Target elastic constant C13 within crystals of space group R3m: candidate search

From 11 crystals of space group R3m, a crystal with an elastic constant C13 of 65.50 GPa, within 2.00 GPa, is to be found. Candidates are calculated singly with SevenNet-l3i5 in SevenNet 0.13.0. The table below lists the mean nearest-neighbour distance of every candidate, as obtained in earlier calculations.

```
candidate    mean nearest-neighbour distance (Å)
BeGeAs2                                    2.320
B5SbAs4                                    2.092
Li2Sn2C3                                   2.137
ZrHf2SnS8                                  2.615
ZnHgTeSe                                   2.594
Li4Mg2GaAu                                 2.796
InTlSeS                                    2.866
Al3In2As3P2                                2.478
Al2CoCu2                                   2.530
SiSnC2                                     1.967
Zn5Hg2TeS6                                 2.422
```

In choosing among the candidates, use is made of the observation that, for crystals of space group R3m, a larger mean nearest-neighbour distance mostly goes with a lower elastic constant C13.

An elastic constant C13 of 35.56 GPa is obtained for Al3In2As3P2, the first candidate. The result is too low. Li2Sn2C3, whose mean nearest-neighbour distance is smaller at 2.137 Å, follows and gives 34.13 GPa. Li2Sn2C3 does not follow the rule of thumb, as its result moved away from the target. The mean nearest-neighbour distance thus does not account for everything, and the search is continued. Since the value is too low, SiSnC2 is calculated next for its smaller mean nearest-neighbour distance of 1.967 Å. The result is 66.73 GPa. This matches 65.50 GPa within the tolerance, so the search is concluded with this crystal.